Target: a density of 12.945 g/cm³ for NiPdPtRu3 (Pmm2), within 0.030 g/cm³. Variable: biaxial strain in the (001) plane. Method: PBE in CP2K 2026.2. The set of possible settings is fixed. It consists of -1, 0, +1 and +2 %.

The search begins at 0 %, with a result of 13.152 g/cm³. Because stretching a crystal usually lowers its density and the current value is too high, the next setting to try is +1 %. This yields 13.009 g/cm³. Go further in the same direction. At +2 %, the result is 12.858 g/cm³. No setting meets the tolerance. +1 % and +2 % are neighbouring settings. The target 12.945 g/cm³ lies between their results, but neither result is close enough. The closer one is +1 %, with 13.009 g/cm³. A straight line between the two results reaches the target at about +1.4 %.